I looked among 15 crystals that contain aluminium for a formation energy of −1.944 eV/atom, within 0.080 eV/atom. The formation energy was calculated for one candidate after another, with PBEsol in VASP. The following table shows, for every candidate, the volume per atom known from earlier calculations.

```json
[
  {"candidate": "AlGaIn2AsN3", "structure": "Amm2", "volume per atom (Å³)": 15.85},
  {"candidate": "Al4GaP5", "structure": "Cm", "volume per atom (Å³)": 20.40},
  {"candidate": "Y2AlInO6", "structure": "R3", "volume per atom (Å³)": 11.94},
  {"candidate": "AlIn3C2O2", "structure": "P3m1", "volume per atom (Å³)": 15.25},
  {"candidate": "TiAlCoNi", "structure": "P4mm", "volume per atom (Å³)": 12.27},
  {"candidate": "Al4GaSb5", "structure": "R3m", "volume per atom (Å³)": 29.19},
  {"candidate": "Mn6ZnAlC2", "structure": "P4/mmm", "volume per atom (Å³)": 10.78},
  {"candidate": "Sc3Al2BN6", "structure": "Cm", "volume per atom (Å³)": 11.95},
  {"candidate": "Al2SnPbO6", "structure": "Fm-3m", "volume per atom (Å³)": 10.43},
  {"candidate": "TaAlSn2O6", "structure": "P4/mmm", "volume per atom (Å³)": 11.97},
  {"candidate": "Cr2AlB2", "structure": "Cmmm", "volume per atom (Å³)": 9.24},
  {"candidate": "AlIn3As2P2", "structure": "Pmm2", "volume per atom (Å³)": 25.34},
  {"candidate": "Al9Ni2Pt", "structure": "P4/mmm", "volume per atom (Å³)": 14.21},
  {"candidate": "Al2Ga2Sb3As", "structure": "Cm", "volume per atom (Å³)": 27.28},
  {"candidate": "Al5Ga3N8", "structure": "Pm", "volume per atom (Å³)": 10.80}
]
```

Among crystals that contain aluminium, earlier results show that those with a larger volume per atom mostly have a higher formation energy. I used this to guide the choice.

A first run for AlIn3C2O2 gives −0.253 eV/atom. The result lies above the target, so the next candidate was Al2SnPbO6, with a smaller volume per atom of 10.43 Å³. Its result is −1.930 eV/atom. I therefore take this crystal as the answer to the search, after two runs in total.